Which of 8 crystals of the CsCl type has a degree of spin polarisation near the Fermi level of 82.7 %, within 2.0 %? I calculated the degree of spin polarisation near the Fermi level with AM05 in VASP 6.6.1, one candidate at a time.

For all candidates, the mean atomic mass was known beforehand. It is listed here.

```json
[
  {"candidate": "CoPt", "mean atomic mass (u)": 127.0},
  {"candidate": "CrSi", "mean atomic mass (u)": 40.0},
  {"candidate": "NiCu", "mean atomic mass (u)": 61.1},
  {"candidate": "FeRu", "mean atomic mass (u)": 78.5},
  {"candidate": "CoGe", "mean atomic mass (u)": 65.8},
  {"candidate": "FeNi", "mean atomic mass (u)": 57.3},
  {"candidate": "MnNi", "mean atomic mass (u)": 56.8},
  {"candidate": "CoPd", "mean atomic mass (u)": 82.7}
]
```

I relied on a trend seen in earlier results for crystals of the CsCl type: where the mean atomic mass is higher, the degree of spin polarisation near the Fermi level is mostly higher as well. I started with FeRu, which gives 24.0 %. Too low, so I looked for a higher mean atomic mass and took CoPt (127.0 u). The result is 82.1 %. I therefore take this crystal as the answer to the search, after two runs in total.